### Finding the biaxial strain in the (001) plane at which Ge3SnO8 (Pmmm) reaches a given mean nearest-neighbour distance

Our task is to locate the biaxial strain in the (001) plane that brings the mean nearest-neighbour distance of Ge3SnO8 (Pmmm) to 1.914 Å, within 0.003 Å, by means of rigid-ion Morse calculations in LAMMPS 22 Jul 2025. Runs may be carried out at -3, -1.5, 0, +1.5 and +3 %, and at no other settings.

The calculation at -1.5 %, our starting point, gives 1.883 Å. Because stretching a crystal usually moves its atoms apart, a result that is too low tells us on which side of the current setting to look. The next run uses 0 % and yields 1.901 Å. Drawing a straight line through the two most recent points, we expect the target at roughly +1.1 %. The closest setting we can use is +1.5 %. It gives 1.913 Å. This lies within the tolerance of the target, and the search ends here after three runs.